## Adjusting biaxial strain in the (0001) plane to reach a target band gap for Sr2NCl (R-3m)

At which biaxial strain in the (0001) plane does the band gap of Sr2NCl (R-3m) come to 1.927 eV within 0.005 eV? This was determined from a series of PBEsol calculations performed with SIESTA. Runs are available at -2, -1, 0, +1 and +2 % and at no other settings.

At 0 %, the calculated value is 1.953 eV. This is too high, and since a single run does not indicate which direction to take, a second run was performed at +1 %. It gives 1.979 eV.

From the last two runs, a linear estimate puts the target at approximately -1.0 %. At -1 %, the closest available setting, the value is 1.924 eV. With the target of 1.927 eV now matched within the tolerance, the search ends after three runs.